The question is at which share of Ge replaced by Ga the density of Ni3Ge (Cu3Au type) reaches 9.409 g/cm³, within 0.008 g/cm³. I answer it with r2SCAN+rVV10 calculations in the unnamed code. My calculations are restricted to the settings 0, 33.3, 66.7 and 100 %, so I cannot evaluate any value in between.

I begin with a run at 100 % and obtain 9.303 g/cm³. Because the starting setting was already at the edge of the range and its result was too low, the search can only move in one direction. I take 66.7 % and obtain 9.354 g/cm³. The linear estimate from the last two runs is about 31 %. The closest setting is 33.3 %. It gives 9.408 g/cm³. With this the target is met, and I close the search after three runs.